# Finding the biaxial strain in the (001) plane that gives Li3Co4O4F3 (I4/mmm) a chosen maximum atomic spin moment

This section searches for the biaxial strain in the (001) plane that gives Li3Co4O4F3 (I4/mmm) a maximum atomic spin moment of 2.53 μB, within 0.01 μB, using PBE in VASP 6.6.1. Calculations are available only at the following settings: -2, -1, 0, +1 and +2 %.

Our first setting is 0 %. The result is 2.56 μB. The result lies above the target. A second run at +1 % is needed to find the direction, and it gives 2.59 μB.

From a straight line through the last two points, the target should lie near -1.0 %. The nearest setting we can use is -1 %, and it gives 2.53 μB. This meets the target within the tolerance, and the search is complete after three runs.